I looked for a crystal among 11 crystals that contain nitrogen whose Debye temperature is 436 K, allowing 10 K either way, using PBEsol in the unnamed code on one candidate at a time.

From earlier calculations I already have the volume per atom for every candidate, listed below.

<table>
<tr><th>candidate</th><th>structure</th><th>volume per atom (Å³)</th></tr>
<tr><td>Sc2InN3</td><td>P4/mmm</td><td>11.7</td></tr>
<tr><td>TiTa3N2</td><td>P3m1</td><td>12.9</td></tr>
<tr><td>SrTaNO2</td><td>I4/mcm</td><td>12.8</td></tr>
<tr><td>TiNb2N3</td><td>P-6m2</td><td>10.3</td></tr>
<tr><td>Sc3In2N5</td><td>C2/m</td><td>11.7</td></tr>
<tr><td>Zr3HfN4</td><td>Cmmm</td><td>11.7</td></tr>
<tr><td>Mg2GeSnN4</td><td>Pc</td><td>12.9</td></tr>
<tr><td>Ti3Al2RuN2</td><td>P3m1</td><td>12.9</td></tr>
<tr><td>TaNb2N3</td><td>R32</td><td>10.6</td></tr>
<tr><td>Y3Sc2AlN6</td><td>C2/m</td><td>12.4</td></tr>
<tr><td>GeSn2N4</td><td>P2_1/m</td><td>15.2</td></tr>
</table>

In earlier results for crystals that contain nitrogen, the volume per atom and the Debye temperature mostly move in opposite directions, with a larger volume per atom usually meaning a lower Debye temperature. This guides my choice.

For TaNb2N3, the first candidate, I get 708 K. To bring the value down I go to a larger volume per atom: TiTa3N2 at 12.9 Å³ gives 434 K. The result for TiTa3N2 is 434 K, which meets the target. In total I made two runs.